Biaxial strain in the (110) plane as a means to set the density of HgZnTe2 (P-4m2)

This search seeks the biaxial strain in the (110) plane at which the density of HgZnTe2 (P-4m2) equals 6.513 g/cm³ within 0.010 g/cm³, computed with PBE in VASP 6.6.1. The accessible settings are restricted to -3, -1.5, 0, +1.5 and +3 %.

A first calculation at 0 % yields 6.550 g/cm³. The current value is too high, and stretching a crystal usually lowers its density. The search therefore moves to +3 %, with 6.412 g/cm³. The linear estimate is about +0.8 %. Its nearest available setting, +1.5 %, returns 6.478 g/cm³. Settings 0 % and +1.5 % are neighbours whose results enclose the target of 6.513 g/cm³. Neither is within tolerance, so no setting qualifies. The closest result, 6.478 g/cm³, comes from +1.5 %. A linear estimate places the target at about +0.8 %.